This search concerned the pressure needed for In5Sb2As2P (R3m) to reach a lattice parameter c of 54.5298 Å, within 0.0400 Å. The lattice parameter c was calculated with PBE, using Quantum ESPRESSO 7.5. The calculations were restricted to the settings 0, 0.5, 1 and 2 GPa, and no other values were accessible.

A first run was made at 2 GPa and gave 54.1072 Å. The value so far was too low. Since pressure usually shortens the lattice parameters, the next run used 0.5 GPa, which gave 54.6280 Å.

A straight line through the last two runs reached the target at about 0.78 GPa. The nearest available setting was 1 GPa, which gave 54.4466 Å. For 0.5 GPa and 1 GPa, two neighbouring settings, the results enclosed the target of 54.5298 Å without either coming within the tolerance. I therefore recorded 1 GPa as the closest, with 54.4466 Å. Along a straight line between the two results, the target was reached at about 0.77 GPa.